# C-axis phonon-limited resistivity at 300 K across crystals of space group P4/mmm: search for a target value

Sought here is a crystal among 10 crystals of space group P4/mmm with a c-axis phonon-limited resistivity at 300 K of 61 μΩ cm, within 1 μΩ cm. Values come from r2SCAN in the unnamed plane-wave code, one candidate at a time.

The Drude plasma energy of each candidate is known from earlier calculations, as listed below.

\begin{tabular}{lr}
\hline
candidate & Drude plasma energy (eV) \\
\hline
Ta2VMo3 & 7.63 \\
Al3Rh2Ru & 4.97 \\
In2Pd & 7.01 \\
TiAl2Ag & 4.53 \\
NbPtRu2 & 6.09 \\
InNi2Cu & 4.53 \\
NbMo3 & 7.64 \\
Al2Ru & 6.53 \\
Y3Zn2Au & 3.80 \\
ZnPt & 7.59 \\
\hline
\end{tabular}

For crystals of space group P4/mmm, a higher Drude plasma energy has mostly gone with a lower c-axis phonon-limited resistivity at 300 K in earlier results. The choice is guided by that.

A first calculation, for In2Pd, returns 9 μΩ cm. Below target, so the search moves to a lower Drude plasma energy: Y3Zn2Au at 3.80 eV gives 61 μΩ cm. This crystal is the one sought, matching 61 μΩ cm. The search ends after two runs.